Tuning the in-plane stress of Hf8C3N3 (C2/m) by biaxial strain in the (001) plane

For Hf8C3N3 (C2/m) I looked for the biaxial strain in the (001) plane that gives an in-plane stress of 3.425 GPa, accepting a deviation of up to 0.800 GPa. The calculations were done with r2SCAN in VASP. My runs are limited to -2, -1, +1 and +2 %.

Starting point: +2 %, with a result of 7.717 GPa.

Status: the value is too high. From physics, more stretching needs more tensile stress. I therefore ran +1 % next, which returned 3.900 GPa. That meets the target within tolerance. I ended the search after two runs.